The question for TaVSi2 (Pmmm) is which pressure gives a lattice parameter b of 3.758 Å within 0.003 Å. Runs with PET-OMAD-S in UPET 0.3.1 settle it. Calculations can be done at 0, 5, 10 and 20 GPa only, which sets the resolution of the answer.

A first run at 0 GPa yields 3.771 Å. The value so far is too high. Since pressure usually shortens the lattice parameters, the next run moves to 10 GPa. It gives 3.739 Å. A linear estimate from the last two runs puts the target near 4.1 GPa. We run at 5 GPa, the closest available setting, and obtain 3.758 Å. The result is close enough to 3.758 Å, and no further runs are needed.

Below, the runs described above are listed in the sequence in which they were made.

\begin{tabular}{lr}
\hline
pressure (GPa) & b (Å) \\
\hline
0 & 3.771 \\
10 & 3.739 \\
5 & 3.758 \\
\hline
\end{tabular}